Target: a work function of 4.47 eV, within 0.05 eV, among 16 films with (11-20) faces that contain phosphorus. Candidates are computed one by one using PBEsol in VASP 6.6.1.

Below are the mean nearest-neighbour distances of the candidates, as found in earlier calculations.

| candidate | crystal structure | film | mean nearest-neighbour distance (Å) |
|---|---|---|---|
| GaBP2(11-20) | R3m | 5.3 Å | 2.03 |
| ZnGeAsP(11-20) | R3m | 5.9 Å | 2.32 |
| TaNbP2(11-20) | P-6m2 | 9.9 Å | 2.48 |
| Hf2P2S(11-20) | P-3m1 | 3.8 Å | 2.46 |
| ZnPbPN(11-20) | P3m1 | 5.7 Å | 2.10 |
| MoP(11-20) | WC type | 4.8 Å | 2.40 |
| Al2SbP(11-20) | R3m | 6.2 Å | 2.43 |
| WP(11-20) | WC type | 4.8 Å | 2.42 |
| BeSiP2(11-20) | R3m | 5.4 Å | 2.15 |
| Ni2AsP(11-20) | P-6m2 | 7.0 Å | 2.23 |
| In2AsP(11-20) | – | 10 Å, In at the surface | 2.69 |
| InSb2P3(11-20) | P-6m2 | 6.9 Å | 2.50 |
| EuZn2AsP(11-20) | P3m1 | 8.2 Å | 2.50 |
| CdGeP2(11-20) | R3m | 6.0 Å | 2.33 |
| LiCrPBr(11-20) | P3m1 | 3.5 Å | 2.39 |
| Al2PN(11-20) | R-3m | 9.4 Å | 2.03 |

Earlier results for films with (11-20) faces that contain phosphorus show that those with a larger mean nearest-neighbour distance mostly have a smaller work function, which guides the choice.

Starting with GaBP2(11-20), the work function comes out as 5.18 eV. Above the target, hence ZnGeAsP(11-20) next, whose mean nearest-neighbour distance of 2.32 Å is larger. Result: 5.24 eV. With ZnGeAsP(11-20), the value went the wrong way, which shows that the mean nearest-neighbour distance is not the only factor. We go on. Since the value is too high, we pick InSb2P3(11-20) with its larger mean nearest-neighbour distance (2.50 Å) and obtain 4.47 eV. That matches 4.47 eV within tolerance, and this crystal is the one looked for, found after three runs.